In this exercise, the maximum zone-centre phonon frequency without LO shift of 11 crystals of four elements is calculated one candidate at a time, using LDA in SIESTA, until one comes within 20 cm⁻¹ of 555 cm⁻¹.

The table below lists the mean nearest-neighbour distance of every candidate, taken from earlier calculations.

```
candidate   structure  mean nearest-neighbour distance (Å)
Y2GaInN4         P2/m                                2.282
ZnCdHgS3         P3m1                                2.393
Zn4Te2SeS       P-42m                                2.405
Al2GaInP4        P3m1                                2.376
Cu2ZnSnS4         I-4                                2.282
K2ZnCdAs2       P-6m2                                2.831
Ba2TiPbO6      P4/mmm                                2.162
InBi2BrO4      P4/mmm                                2.387
CsZn4Bi2As     P4/mmm                                2.797
SnPbSbCl         Amm2                                2.984
Ba2LiBrO6       Fm-3m                                2.057
```

For crystals of four elements, previous calculations suggest that as the mean nearest-neighbour distance rises, the maximum zone-centre phonon frequency without LO shift tends to fall. We choose the next candidate on that basis.

The first candidate is ZnCdHgS3, whose maximum zone-centre phonon frequency without LO shift comes out at 352 cm⁻¹.

This is too low, so the next candidate should have a smaller mean nearest-neighbour distance: Ba2LiBrO6, with 2.057 Å. It gives 598 cm⁻¹.

A linear estimate from the last two results suggests a mean nearest-neighbour distance of about 2.116 Å. Among those left, Ba2TiPbO6 is nearest, with 2.162 Å. Its result is 750 cm⁻¹.

Contrary to the rule of thumb, Ba2TiPbO6 takes us further from the target. Clearly the mean nearest-neighbour distance does not decide everything, but we carry on. To bring the value down, we pick a crystal with a larger mean nearest-neighbour distance: InBi2BrO4, at 2.387 Å. This gives 549 cm⁻¹.

That is within the tolerance, so the search ends here after four runs.